# Search among crystals that contain titanium for a target density of states at the Fermi level

The task is to find which of 10 crystals that contain titanium has a density of states at the Fermi level of 1.812 states/eV per atom, within 0.060 states/eV per atom. The density of states at the Fermi level is calculated for one candidate at a time with PBE in CP2K.

Values of volume per atom for each candidate, from earlier calculations, are listed below.

```
candidate,volume per atom (Å³)
TiCo2 (cubic Laves),12.20
TiWO4 (Cmmm),11.02
TiTa (Cmmm),17.68
TiSi2 (Immm),14.13
TiNbPb2O6 (P4/mmm),13.23
Ti3Au (Cu3Au type),16.86
Ti3Zn (Cu3Au type),16.29
TiMo (Cmmm),16.03
ZrTiCu2 (Pmma),16.31
Ti2O3 (R-3c),10.53
```

In earlier results for crystals that contain titanium, volume per atom and density of states at the Fermi level mostly increase together. Candidates are chosen accordingly.

Starting with TiNbPb2O6, the result is 0.248 states/eV per atom. Since the value is below the target, Ti3Au is chosen next for its larger volume per atom of 16.86 Å³. It yields 1.822 states/eV per atom. This meets the target of 1.812 states/eV per atom, so the search ends with this crystal after two runs.